**Search among crystals of four elements for a given density**

Among 10 crystals of four elements, the search looks for a density of 12.24 g/cm³, within 0.30 g/cm³. Each candidate is calculated in turn with PBEsol in VASP.

Each candidate's mean atomic mass is known beforehand, as listed below.

| candidate | structure | mean atomic mass (u) |
|---|---|---|
| MnCrInCu | P4mm | 71.33 |
| Ca6As2I3Br3 | P-4m2 | 72.19 |
| MgZnTeSe | P3m1 | 74.06 |
| YTaW2Mo2 | Imm2 | 138.24 |
| PdPtBiSb | P3m1 | 158.06 |
| NbSnPbC | P3m1 | 107.71 |
| SiSn2PbO8 | Cmmm | 50.06 |
| Ga3InAs2N2 | Pm | 62.73 |
| AlAuTeSe | R3m | 107.63 |
| LiAlPF | P6_3mc | 20.97 |

Among crystals of four elements, a higher mean atomic mass has mostly gone with a higher density in earlier results, and the choice follows this.

The first candidate is AlAuTeSe. Its density comes out at 6.58 g/cm³. That is too low, so a crystal with a higher mean atomic mass is next: PdPtBiSb, at 158.06 u. It gives 12.27 g/cm³. With this result the search is complete: this crystal meets 12.24 g/cm³.